Here is the question. At which pressure does the band gap of MgHgTe2 (I-42d) reach 1.00 eV, within 0.01 eV? We answer it with PBEsol calculations in the unnamed plane-wave code. The catch is that runs exist for 0, 1, 2 and 3 GPa and for nothing in between.

The search begins at 0 GPa, which gives 0.78 eV.
At the extreme setting used first, the computed value is too low. The remaining settings lie on a single side, and 1 GPa is taken next. It gives 0.86 eV.
Use the last two points for a linear estimate. That gives about 2.8 GPa. The available setting nearest to it is 3 GPa, with 1.01 eV.
This is close enough to 1.00 eV. We are done, after three runs.

The table below lists every run described so far. They appear in the order in which they were done.

```json
[
  {"pressure (GPa)": 0, "band gap (eV)": 0.78},
  {"pressure (GPa)": 1, "band gap (eV)": 0.86},
  {"pressure (GPa)": 3, "band gap (eV)": 1.01}
]
```